**Searching over pressure for a target mean nearest-neighbour distance in RbCl (rock salt)**

At which pressure does the mean nearest-neighbour distance of RbCl (rock salt) come to 3.224 Å, within 0.005 Å? I answered this with PBEsol calculations in Quantum ESPRESSO. The settings are limited to 0, 0.5, 1 and 2 GPa, so any run has to use one of them.

My first run was at 0 GPa. It gave 3.271 Å. The current value is too high. Pressure usually brings the atoms closer together, so I chose 0.5 GPa as the next setting. It gave 3.240 Å.

The direction was right, but the step was too short, so the next run was at 2 GPa. It gave 3.169 Å. A straight line through the last two runs reaches the target at about 0.84 GPa. The nearest setting available is 1 GPa, and it gave 3.213 Å. This search ended without a match. 0.5 GPa and 1 GPa are next to each other among the available settings, and their results enclose 3.224 Å, yet both fall outside the tolerance. I record 1 GPa as the closest, with 3.213 Å. Interpolating linearly between them puts the target at about 0.80 GPa.